To find which of 11 crystals that contain phosphorus reaches an effective electron mass of 0.12 mₑ within 0.01 mₑ, the candidates are calculated one after another with the unnamed code at the r2SCAN level.

The table below lists the band gap of each candidate, taken from earlier calculations.

| candidate | band gap (eV) |
|---|---|
| Al3As2P (P3m1) | 1.741 |
| Ga4Cu2P2Se3S (C2) | 0.628 |
| MgPbAsP (I2_12_12_1) | 0.475 |
| Ga4SbAs2P (P-42m) | 0.540 |
| TiGeP2O (Cc) | 0.907 |
| Ga2BP3 (Imm2) | 1.040 |
| Al3AsP2 (P-4m2) | 1.676 |
| Ga6P5N (P31m) | 1.056 |
| Ag10SbPS8 (Cm) | 1.109 |
| Al5InP6 (P3m1) | 1.704 |
| Al3B2AsP4 (R3m) | 0.804 |

Earlier results for crystals that contain phosphorus show that those with a larger band gap mostly have a larger effective electron mass, and this trend guided the choice of candidates. Ga4SbAs2P is taken as the first candidate and yields 0.06 mₑ. As the result falls short of the target, the search turns to a crystal with a larger band gap, namely Ga4Cu2P2Se3S (0.628 eV), and obtains 0.12 mₑ. This value matches the target of 0.12 mₑ within the tolerance, so this crystal is the one sought.